**Which of the crystals of space group Pm has the wanted mean nearest-neighbour distance**

A mean nearest-neighbour distance of 2.515 Å, to within 0.050 Å, is wanted from among 14 crystals of space group Pm. The mean nearest-neighbour distance is worked out in Quantum ESPRESSO 7.5 with PBEsol, one crystal at a time.

Below are the candidates and their already known mean atomic mass.

<table>
<tr><th>candidate</th><th>mean atomic mass (u)</th></tr>
<tr><td>Ge2SnN4</td><td>46</td></tr>
<tr><td>AlIn5SbAs5</td><td>91</td></tr>
<tr><td>Ni3RuSi3Ge</td><td>54</td></tr>
<tr><td>HfGeSn2O8</td><td>51</td></tr>
<tr><td>Cs3RbPb4Br12</td><td>114</td></tr>
<tr><td>TaNb2VSe10</td><td>86</td></tr>
<tr><td>Al5InP4N2</td><td>33</td></tr>
<tr><td>FeOsSb3As</td><td>114</td></tr>
<tr><td>ZrTi2Pb3O9</td><td>64</td></tr>
<tr><td>CoNi3SiGe3</td><td>60</td></tr>
<tr><td>HfTiW2Si4</td><td>88</td></tr>
<tr><td>Sr6Ca3La5</td><td>96</td></tr>
<tr><td>Ti4NbRuC3N3</td><td>39</td></tr>
<tr><td>ScAl2BN4</td><td>21</td></tr>
</table>

In earlier results for crystals of space group Pm, the mean nearest-neighbour distance was mostly larger where the mean atomic mass was higher. This rule, limited to crystals of space group Pm, informs the selection.

Al5InP4N2 is calculated first and gives 2.115 Å. The result falls short. Choosing a higher mean atomic mass leads to Ni3RuSi3Ge (54 u), which gives 2.320 Å. Joining the last two points with a straight line gives a mean atomic mass near 74 u. ZrTi2Pb3O9, with 64 u, is nearest among the rest and gives 2.019 Å. ZrTi2Pb3O9 does not follow the guide: its result is further off. Mean atomic mass alone does not decide the matter, and the search continues. Since the value is too low, AlIn5SbAs5 is chosen for its higher mean atomic mass of 91 u. Its result is 2.591 Å. That is too high, so next comes a crystal with a lower mean atomic mass: TaNb2VSe10, at 86 u. It gives 2.395 Å. Since the value is too low, HfTiW2Si4 is chosen for its higher mean atomic mass of 88 u. Its result is 2.534 Å. This is the crystal that was looked for, so the search ends here.